### Finding the strain along [010] under uniaxial stress that gives MgSiO3 (C2/c) a chosen uniaxial stress

Let us ask at what strain along [010] under uniaxial stress the uniaxial stress of MgSiO3 (C2/c) equals −1.3 GPa, allowing a tolerance of 0.2 GPa. The answer comes from calculations with PET-OMAD-S, made in UPET. For this question the available settings are -2, -1, +1 and +2 %, and the answer must be drawn from among them.

At +2 %, the starting point, the result is 2.3 GPa.
The value so far is too high. Since more stretching needs more tensile stress, the next setting lies on the side that corrects this, and it is +1 %. It gives 1.2 GPa.
By a linear estimate from the two latest runs the target lies at about −1.3 %, so the next run is made at −1 %, the nearest setting available. It gives −1.2 GPa.
This lies within the tolerance of the target, so the search ends after three runs.

The following table summarizes the runs just described, listed in the order in which they were made.

| strain (%) | uniaxial stress (GPa) |
|---|---|
| 2 | 2.3 |
| 1 | 1.2 |
| −1 | −1.2 |